The task is to find, among 10 crystals of three elements, a crystal with a minimum direct gap of 1.443 eV, to within 0.100 eV. Each candidate is calculated separately with rev-vdW-DF2 in CP2K 2026.2. A different method, r2SCAN, was used to relax the structures first.

We start from what is known. The following table lists the mean atomic mass of each candidate.

| candidate | mean atomic mass (u) |
|---|---|
| Ga7BAs8 (Pm) | 68.6 |
| ScGaN2 (Pmmn) | 35.7 |
| Si4GeC5 (Cm) | 24.5 |
| Si3SnO8 (P2/m) | 27.6 |
| Si4PbC5 (Cm) | 38.0 |
| Si4SnC5 (Cm) | 29.1 |
| LaNbO4 (I4_1/a) | 49.3 |
| Ta3NbN4 (C2) | 86.5 |
| Al7Sb3P4 (R3m) | 48.4 |
| BaTiO3 (cubic perovskite) | 46.6 |

For crystals of three elements, earlier results suggest a pattern. Where the mean atomic mass is higher, the minimum direct gap is mostly smaller. We let this guide the search.

We begin with Ga7BAs8. Its minimum direct gap comes out as 0.330 eV. The result falls short of the target. So we look for a lower mean atomic mass and take Al7Sb3P4, with 48.4 u. Its result is 0.424 eV. That is too low, so next we pick a crystal with a lower mean atomic mass: Si4SnC5, at 29.1 u. It gives 1.421 eV. Si4SnC5 gives 1.421 eV, and the target is met. In all, three runs were needed.